We look for the thickness of a film with (100) faces at which the density of states near the Fermi level of NbSiAs (P4/nmm) equals 0.881 states/eV per atom, allowing a tolerance of 0.020 states/eV per atom. The answer comes from calculations with PBE in Quantum ESPRESSO. The runs were limited to 5.3, 7, 8.8 and 10.5 Å, and any answer has to be chosen from among these settings.

The first run, at 8.8 Å, gives 0.507 states/eV per atom. Too low so far. A second point is needed to see the direction, and the run at 10.5 Å gives 0.425 states/eV per atom. That moved away from the target. We therefore turn to the other side and try 7 Å, obtaining 0.598 states/eV per atom. Since the last step helped but fell short, we move further, to 5.3 Å, where the value is 0.868 states/eV per atom. This meets the target within the tolerance, and the search stops after four runs.